# Finding the biaxial strain in the (0001) plane that gives Ni2Pt (P-3m1) a chosen volume per atom

The task: find the biaxial strain in the (0001) plane at which the volume per atom of Ni2Pt (P-3m1) comes to 11.79 Å³, within 0.02 Å³. The runs use PBEsol in Quantum ESPRESSO 7.5. We may pick from -3, -2, -1 and 0 %. No other setting can be run.

First try: 0 %. This gives 12.27 Å³. Here the result is too high. It is known that stretching a crystal usually gives it more volume. Following this, we try -1 %. It yields 12.11 Å³. A straight line through the last two runs reaches the target near -3.0 %. The closest available setting is -3 %. It gives 11.80 Å³. The result matches 11.79 Å³ within the tolerance. We stop here.

For reference, every run is listed below in sequence.

| strain (%) | volume per atom (Å³) |
|---|---|
| 0 | 12.27 |
| -1 | 12.11 |
| -3 | 11.80 |